The mean nearest-neighbour distance of Mn4TeSe3 (single layer) as a function of strain along a shortest lattice vector under uniaxial stress

For Mn4TeSe3 (single layer), we seek the strain along a shortest lattice vector under uniaxial stress giving a mean nearest-neighbour distance of 2.358 Å, with a tolerance of 0.001 Å, from PBEsol calculations carried out in VASP 6.6.1. Calculations are available only at -0.75, 0, +0.75 and +1.5 %.

We begin at +0.75 %, which gives 2.362 Å. This is above the target, and a single run does not show which way to move, so a second run is made at 0 %. It gives 2.365 Å. A straight line through the last two runs reaches the target at about +1.75 %. The nearest available setting, +1.5 %, gives 2.358 Å. This result lies within the tolerance, which ends the search after three runs.